**Determination of the strain along [11-20] under uniaxial stress at which ZrSe2 (CdI2 type) attains a given minimum optical phonon frequency**

At what strain along [11-20] under uniaxial stress does the minimum optical phonon frequency of ZrSe2 (CdI2 type) come to 104.0 cm⁻¹? A result within 0.1 cm⁻¹ is accepted, and each run is made with LDA in SIESTA 5.4.2. Calculations can be carried out at the following settings only: -4.5, -3, -1.5 and 0 %.

The first run, at −3 %, gives 113.1 cm⁻¹.

As the result lies too high and one run gives no direction, a second calculation is carried out at −4.5 %. It yields 116.4 cm⁻¹.

From a linear estimate based on the last two results, the target should be reached near +1.1 %. The run is therefore made at 0 %, the closest setting available, and 103.8 cm⁻¹ is obtained.

Since the target falls between the values obtained at −3 % and 0 %, an intermediate setting, −1.5 %, is chosen. The result is 104.0 cm⁻¹.

This meets the target: at −1.5 %, the value is 104.0 cm⁻¹.